You wanted to know at which biaxial strain in the (11-20) plane TiSi3O8 (R-3m) has a band gap of 4.311 eV, to within 0.010 eV. I ran PBEsol in Quantum ESPRESSO at several settings to find out. Runs are possible at -2.25, -1.5, -0.75 and 0 % and at no setting in between.

At 0 %, the first result was 4.275 eV. After the first result came back too low at an end of the range, the search could only go one way. -0.75 % was next in line and returned 4.339 eV. Neither of the adjacent settings -0.75 % and 0 % gets within the tolerance, although 4.311 eV lies between what they give. The best of them is -0.75 %, with 4.339 eV. By linear interpolation the target would be reached at about -0.42 %, which is not one of the available settings.